# Search among crystals of space group P3m1 that contain carbon for a target elastic constant C13

Objective: an elastic constant C13 of 62.50 GPa ± 4.00 GPa among 8 crystals of space group P3m1 that contain carbon. Method: PBEsol in VASP 6.6.1, one candidate per run.

Starting point: formation energy per candidate, from earlier calculations.

```
candidate	formation energy (eV/atom)
Hf2NbCN2	-1.51
Hf2TiCN2	-1.66
NbVC	-0.49
Nb2WCN2	-0.92
NbVCO	-1.22
Si7C	0.23
Ta2WCN2	-0.92
V2WCN2	-0.91
```

The choice of candidates follows a trend seen earlier for crystals of space group P3m1 that contain carbon. Where the formation energy is higher, the elastic constant C13 is mostly lower.

The first candidate is V2WCN2. Its elastic constant C13 comes out as 151.36 GPa.

The result is too high. Si7C, with a higher formation energy (0.23 eV/atom), follows and gives 49.09 GPa.

Too low. Moving to a lower formation energy, NbVC (-0.49 eV/atom) is calculated and yields 124.48 GPa.

Status after three runs: no crystal found. The results and the search rule place the formation energy of the wanted crystal between -0.49 eV/atom and 0.23 eV/atom, and no remaining candidate has a formation energy there. Closest so far: Si7C, with 49.09 GPa.